The question is at which pressure the density of LaTaSi2O8 (I-4m2) reaches 6.126 g/cm³, within 0.010 g/cm³. I answer it with r2SCAN calculations in the unnamed plane-wave code. I can run the calculations at 0, 2.5, 5 and 7.5 GPa and at no other settings.

The first result, at 0 GPa, is 5.910 g/cm³. The value so far is too low. Since pressure raises the density, I move to 5 GPa, which gives 6.054 g/cm³. Going by a straight line through the last two points, the target lies at about 7.5 GPa. So I take 7.5 GPa, the nearest setting, which gives 6.122 g/cm³. It falls within the tolerance, which ends the search after three runs.